# Solution: choosing one of the crystals of three elements by its effective hole mass

Here I look among 11 crystals of three elements for one with an effective hole mass of 0.85 mₑ within 0.03 mₑ, calculating each candidate in turn with PBEsol in GPAW.

I start from the band gaps found in earlier calculations, listed here for each candidate.

```json
[
  {"candidate": "Sb3AsS3", "structure": "R3m", "band gap (eV)": 1.429},
  {"candidate": "BaNa2S2", "structure": "P-3m1", "band gap (eV)": 2.909},
  {"candidate": "CsNa3Se6", "structure": "Cm", "band gap (eV)": 0.749},
  {"candidate": "BeSiAs2", "structure": "I-42d", "band gap (eV)": 0.919},
  {"candidate": "NaAgTe", "structure": "P4/nmm", "band gap (eV)": 0.377},
  {"candidate": "Ge6Te5S", "structure": "P1", "band gap (eV)": 0.431},
  {"candidate": "Ge2OF2", "structure": "P4_2/nmc", "band gap (eV)": 2.695},
  {"candidate": "MgHgS2", "structure": "P6_3mc", "band gap (eV)": 0.765},
  {"candidate": "LiNbS3", "structure": "R-3", "band gap (eV)": 0.895},
  {"candidate": "ScAlN2", "structure": "C2/m", "band gap (eV)": 0.680},
  {"candidate": "Zn3CdTe4", "structure": "P3m1", "band gap (eV)": 0.916}
]
```

Among crystals of three elements, a larger band gap has mostly gone with a larger effective hole mass in earlier results, and this guides my choice. The first candidate is Zn3CdTe4. Its effective hole mass is 0.23 mₑ. Since that falls short, I pick Ge2OF2, with the larger band gap of 2.695 eV. Its result is 0.85 mₑ. This crystal meets the requirement, and the search ends.